## Which of the crystals of three elements comes closest to the wanted density

Which of 12 crystals of three elements has a density of 9.09 g/cm³, within 0.20 g/cm³? The density is calculated with PET-OMat-S in UPET, one candidate at a time. The mean atomic mass of each candidate is already known and is listed below.

```
candidate  structure  mean atomic mass (u)
ScCoRh          Imma                 68.93
VTlC2            R3m                 69.84
Au2Ge2Se5      P-3m1                103.78
Zr3WN4         Pm-3m                 64.19
Li4MgBi3      I4/mmm                 84.88
Y2MgGe2       P4/mbm                 69.48
Si6GeC7          R3m                 23.23
SnSeS           Imma                 76.58
BaPd2Bi2      P4/mmm                153.63
TiAl2Cu       Pmn2_1                 41.34
LiCrS2          C2/m                 30.76
GaCu6Bi         Pmm2                 82.50
```

For crystals of three elements, earlier results indicate that the density is mostly higher where the mean atomic mass is higher. This serves as a guide.

The search starts with Si6GeC7, which gives 3.60 g/cm³.

A value below the target calls for a higher mean atomic mass. The choice is Au2Ge2Se5, whose mean atomic mass is 103.78 u, and its result is 7.99 g/cm³.

To raise the value, a candidate with a higher mean atomic mass is taken: BaPd2Bi2, at 153.63 u. The result is 9.11 g/cm³.

This crystal is the one sought, and the search ends.